# Finding the thickness of a film with (11-20) faces at which Zn2Hg2TeSe2S (R3m) reaches a wanted minimum direct gap

We look for the thickness of a film with (11-20) faces at which Zn2Hg2TeSe2S (R3m) has a minimum direct gap of 1.13 eV (to within 0.04 eV), using PBE in the unnamed code. Runs can be performed at 4.3, 6.4, 8.6 and 10.7 Å, but not at any intermediate setting.

Our first run is at 4.3 Å and gives 1.67 eV. A value that is too high at an end setting leaves only one direction open. Moving that way, we try 6.4 Å next and find 1.14 eV. This is within the tolerance, so the search ends here after two runs.